Strain normal to the plane of OsSi (P2_13) as a function of biaxial strain in the (111) plane

The aim here is to find the biaxial strain in the (111) plane at which OsSi (P2_13) has a strain normal to the plane of -0.51 %, within 0.10 %. The strain normal to the plane was calculated with PBEsol in GPAW. Only the settings -2, -1, +1 and +2 % are accessible in these calculations.

The first run, at +2 %, gives -1.04 %. Our value is too low. We know that a crystal that is stretched in a plane usually gets thinner across it, so the next setting to try is -1 %, and it yields 0.60 %. The linear estimate based on the last two runs is about +1.0 %. At +1 %, the nearest setting available, the result is -0.57 %. That result lies within the tolerance, so the search stops after three runs.